**Searching crystals of space group R3m for a given effective hole mass**

We have 11 crystals of space group R3m and want the one whose effective hole mass is 0.17 mₑ, give or take 0.04 mₑ. Using PBE in CP2K, we compute the effective hole mass candidate by candidate.

From earlier calculations we already know the minimum direct gap of each candidate:

\begin{tabular}{lr}
\hline
candidate & minimum direct gap (eV) \\
\hline
Ga5As3P2 & 0.47 \\
AlB3P2N2 & 1.05 \\
KLaTeS & 2.10 \\
Sc4InN5 & 1.80 \\
CaSnS3 & 0.55 \\
Ca2TiSnO6 & 3.04 \\
Y2ScAl2N5 & 2.50 \\
Ga4InN5 & 0.53 \\
Al2Ga2BP5 & 0.77 \\
ScAgSe2 & 1.43 \\
ScGaO3 & 1.94 \\
\hline
\end{tabular}

We can use a trend from earlier results. For crystals of space group R3m, the effective hole mass is mostly larger where the minimum direct gap is larger.

1. The first candidate is Y2ScAl2N5, and its effective hole mass comes out as 2.49 mₑ.
2. Since the result is above the target, we pick Ga5As3P2, with a smaller minimum direct gap of 0.47 eV. Result: 0.09 mₑ.
3. Below the target, so we choose CaSnS3, whose minimum direct gap of 0.55 eV is larger, and obtain 1.01 mₑ.
4. The value is too high. Going to a smaller minimum direct gap, the next candidate is Ga4InN5 at 0.53 eV, giving 0.33 mₑ.

Let's close this search. Our rule and the runs so far tell us the right crystal should sit between 0.47 eV and 0.53 eV in minimum direct gap. There is no remaining candidate in that interval. Of everything we computed, Ga5As3P2 came closest, with 0.09 mₑ.